To find the share of Se replaced by S that gives MgSe (zinc blende) a band gap of 2.506 eV (within 0.030 eV), we ran a series of PBEsol calculations in VASP 6.6.1. Only the settings 0, 25, 50 and 100 % can be used here, so any value in between has to be judged from these runs.

A first calculation at 25 % returns 2.611 eV. That is too high, and a single run does not tell us which way to move. A second run at 100 % gives 3.328 eV. Since the last step went the wrong way, we go to the other side, to 0 %, and get 2.524 eV. This is acceptably close to the target of 2.506 eV, so the search is complete.

For reference, every run is collected in the following table in the order it was carried out.

```
share replaced (%),band gap (eV)
25,2.611
100,3.328
0,2.524
```